**Finding the pressure that gives Si3N4 (P6_3/m) a chosen lattice parameter a**

The task is to find the pressure at which Si3N4 (P6_3/m) has a lattice parameter a of 7.50 Å, to within 0.02 Å. The calculations use PET-MAD-S 1.6 in UPET 0.3.1. Only the following settings are available for runs: 0, 4, 8 and 16 GPa.

We begin at 0 GPa and obtain 7.61 Å. Our current result is too high. We know that pressure usually shortens the lattice parameters, and this tells us to move to 4 GPa. There the value is 7.57 Å. From a straight line through the last two points we estimate 11.0 GPa. The closest setting available is 8 GPa, giving 7.53 Å. Still short of the target, we go on in the same direction to 16 GPa, which yields 7.45 Å. Between 8 GPa and 16 GPa, which are adjacent settings, the result crosses the target of 7.50 Å. Neither of them is within the tolerance, however. Of the two, 8 GPa comes closest with 7.53 Å. Drawing a straight line between the two results, we would expect the target at about 11.0 GPa.

For reference, all runs are collected in the following table in the order they were made.

| pressure (GPa) | a (Å) |
|---|---|
| 0 | 7.61 |
| 4 | 7.57 |
| 8 | 7.53 |
| 16 | 7.45 |